### The mean nearest-neighbour distance of crystals that contain oxygen and the search for a given value

I searched 12 crystals that contain oxygen for a mean nearest-neighbour distance of 1.678 Å, allowing 0.010 Å. The calculations were made with vdW-DF2 in SIESTA 5.4.2, one candidate after another. For all candidates the mean atomic mass was already available, as follows:

| candidate | mean atomic mass (u) |
|---|---|
| Li2TaNbO6 (R3) | 38.4 |
| Ba3Hf2SnO9 (P4/mmm) | 68.8 |
| Ba3Ti2SnO9 (Pmm2) | 51.4 |
| TiVO4 (Cmmm) | 27.1 |
| Ba2TaBiO6 (Pmm2) | 76.1 |
| Hf2In2O7 (C2/m) | 63.5 |
| NaH2IO2 (Cmcm) | 30.7 |
| Ta2Zn2O7 (C2/m) | 55.0 |
| Mg3Zn5O8 (C2) | 33.0 |
| Si2GeO6 (C2) | 25.0 |
| Mg3Zn5O8 (Cm) | 33.0 |
| TiIrO4 (I-4m2) | 50.7 |

Earlier results for crystals that contain oxygen show that those with a higher mean atomic mass mostly have a larger mean nearest-neighbour distance. I used this to guide the choice of candidates.

1. The first candidate was Ba3Ti2SnO9, for which the mean nearest-neighbour distance came out as 2.165 Å.
2. To bring the value down, the next crystal needed a lower mean atomic mass. I took Si2GeO6, with 25.0 u, and the result was 1.673 Å.

The search can stop here, as this crystal matches the target value, 1.678 Å.